The aim is a minimum direct gap of 0.76 eV (tolerance 0.01 eV) for WMoTe4 (single layer), to be reached by varying the biaxial strain in its plane. Calculations use LDA+SOC in VASP. All structures had been relaxed with PBE prior to these calculations. No setting other than -2.4, -1.2, 0, +1.2 and +2.4 % can be sampled.

At −1.2 %, the initial calculation yields 0.97 eV.

This is too high, and one run does not show which direction lowers it. A second run at −2.4 % gives 0.98 eV.

Since the value moved away from the target, the search turns to 0 %, which returns 0.87 eV.

Linear estimation from the two latest runs gives about +2.4 %. The nearest available setting is +2.4 %, which returns 0.68 eV.

Drawing a straight line through the last two results points to about +1.4 %. The run at +1.2 %, closest to this, gives 0.77 eV.

With 0.77 eV at +1.2 %, the target is reached. In total, five runs were needed.